We want to find the pressure at which K2SrH2Br2 (P4/mmm) attains a mean nearest-neighbour distance of 2.6910 Å, to within 0.0100 Å. This is done with a series of calculations using r2SCAN+D3(BJ) in VASP 6.6.1. The calculations, however, can only be carried out at 0, 2, 4 and 8 GPa, and at no other settings.

We begin at 0 GPa, where the calculation yields 2.8223 Å. The result up to this point is too high. It is known that pressure usually brings the atoms closer together, so the setting has to be shifted accordingly, and with 2 GPa the calculation gives 2.7467 Å. If the last two results are joined by a straight line, the target falls at about 3.5 GPa. The closest setting on offer is 4 GPa, which gives 2.6925 Å. That is within the tolerance around the target of 2.6910 Å, which brings the search to an end.